The question is at which biaxial strain in the (111) plane the phonon-limited hole mobility at 300 K in the strained plane of GaAs (zinc blende) reaches 1277.82 cm²/(V s), within 60.00 cm²/(V s). We answer it with PBEsol calculations in Quantum ESPRESSO 7.5. Mobilities combine HSE06 bands (VASP) with GGA electron–phonon couplings (Quantum ESPRESSO). Keep in mind that the calculations are available at -4.5, -3, -1.5 and 0 % and at no other settings.

We start at 0 %. This gives 399.88 cm²/(V s). We began at the edge of the range of settings, and the value fell short. The search can only continue on the remaining side, and the next candidate is -3 %, giving 1314.67 cm²/(V s). This is acceptably close to the target of 1277.82 cm²/(V s), so the search is complete. For reference, interpolating between the runs puts exactly 1277.82 cm²/(V s) at about -2.88 %.